**Screening crystals of space group P3m1 by shear modulus**

Candidates from a set of 9 crystals of space group P3m1 are calculated one at a time with MACE-MPA-0 in MACE, until one shows a shear modulus of 22.9 GPa within 3.0 GPa. Earlier calculations report the volume per atom of all candidates, and the table below summarises these values.

| candidate | volume per atom (Å³) |
|---|---|
| InAuS2 | 25.735 |
| Al3NiIrRu | 13.185 |
| Ti4WMo3C4N4 | 10.156 |
| ScZrAl | 20.713 |
| Zn6TeSe2S3 | 22.825 |
| Al3P2N | 17.169 |
| CaZnO2 | 15.155 |
| VSi3C4 | 10.771 |
| Ca8MgCdSe10 | 31.383 |

The choice follows a trend from earlier results for crystals of space group P3m1: those with a larger volume per atom mostly show a lower shear modulus.

For InAuS2, the first candidate, we obtain a shear modulus of 4.2 GPa. Being below the target, this points to a crystal with a smaller volume per atom, and Zn6TeSe2S3, at 22.825 Å³, yields 25.2 GPa. This crystal meets the requirement, and no further candidates need checking.